The biaxial strain in the (100) plane is varied until the volume per atom of Ti2TaVS8 (Cmm2) lies within 0.020 Å³ of 19.520 Å³. The volume per atom is obtained with MACE-MPA-0 in MACE. Only the settings 0, +0.5, +1 and +1.5 % are available for calculation.

A first calculation at +1 % gives 19.678 Å³. The last result was too high. The relevant physical fact is that stretching a crystal usually gives it more volume. Accordingly, 0 % was chosen next. This run gave 19.361 Å³.

The last two runs, joined by a straight line, point to about +0.50 %. The closest available setting, +0.5 %, gives 19.519 Å³. This result matches the target of 19.520 Å³ within the tolerance. The search ends here, after three runs.